Out of 10 crystals of the CsCl type, I looked for one with a Fermi velocity of 3.889 ×10⁵ m/s, within 0.300 ×10⁵ m/s. Each candidate was calculated in turn using revPBE in GPAW.

Earlier calculations give the volume per atom for every candidate, as shown in the following table.

| candidate | volume per atom (Å³) |
|---|---|
| TiPd | 16.32 |
| VFe | 12.31 |
| ZrCu | 17.83 |
| AlPd | 14.81 |
| AlRu | 13.77 |
| GaCo | 12.28 |
| TiCo | 13.58 |
| CoSi | 11.05 |
| AlFe | 12.17 |
| InSb | 27.88 |

Among crystals of the CsCl type, previous results show that the Fermi velocity is mostly higher where the volume per atom is larger, so the choice was guided by the volume per atom. First, AlRu was calculated, and the result is 5.324 ×10⁵ m/s. The value is above the target, so the next candidate has a smaller volume per atom. This is CoSi (11.05 Å³), which gives 2.559 ×10⁵ m/s. Based on a straight line through the last two results, the volume per atom needed is about 12.36 Å³. The closest remaining candidate is VFe (12.31 Å³), giving 3.028 ×10⁵ m/s. As this is too low, a crystal with a larger volume per atom was needed, and TiCo, at 13.58 Å³, gives 3.554 ×10⁵ m/s. The search therefore ended without a match. On the basis of the results so far and the rule guiding the search, the crystal being sought should have a volume per atom between 13.58 Å³ and 13.77 Å³, yet none of the untried candidates falls within that range. The closest result was that of TiCo, at 3.554 ×10⁵ m/s.